Among 9 crystals of space group P3m1, I looked for one with a band gap of 0.6 eV, within 0.1 eV, calculating one at a time with PW91 in Quantum ESPRESSO. The crystal structures were relaxed with PBE before these calculations. The table gives the mean atomic mass, known beforehand, for each candidate.

```
candidate,mean atomic mass (u)
Sr2AlIn2Pb,106.51
ZnBeTeSe,70.24
Si2Sn3Pb3,129.24
NaLiS2,23.51
Y3Sc2GaN6,42.53
Si5GeSnC5,32.65
HfC,95.25
ZnHgTeSe,118.14
Zn3TeSeS,72.46
```

To choose, I relied on what earlier results show for crystals of space group P3m1: where the mean atomic mass is higher, the band gap is mostly smaller.

1. ZnHgTeSe came first and gave 0.0 eV.
2. Too low, so I picked ZnBeTeSe, whose mean atomic mass of 70.24 u is lower. Its result was 1.3 eV.
3. A straight line through the last two results puts the target at a mean atomic mass of about 96.03 u. Of the candidates left, HfC comes nearest (95.25 u), and it gave 0.0 eV.
4. Drawing a straight line through the last two points suggests a mean atomic mass of roughly 83.71 u. The closest remaining candidate is Zn3TeSeS, at 72.46 u, which gave 0.3 eV.

The search has come to an end without a match. Going by the results so far and the rule that guided the search, the crystal we want should have a mean atomic mass between 70.24 u and 72.46 u, but none of the untried candidates falls in that range. The closest I got was Zn3TeSeS, at 0.3 eV.